# Pressure as a control parameter for the minimum optical phonon frequency of H3C8NOF2 (P2_1/c)

The pressure at which the minimum optical phonon frequency of H3C8NOF2 (P2_1/c) equals 52 cm⁻¹ within 1 cm⁻¹ is sought. Calculations are carried out with rVV10 in the unnamed code. Runs are restricted to the settings 0, 2, 4 and 6 GPa.

A first calculation at 0 GPa yields 43 cm⁻¹. With the first run made at a limit of the range and its value too low, settings on only one side are left for consideration. 4 GPa is selected next. The result is 57 cm⁻¹.

A straight line through the last two runs reaches the target at about 2.6 GPa. The nearest available setting, 2 GPa, is used next and gives 52 cm⁻¹. The target is thereby met within the tolerance, so no further runs are made.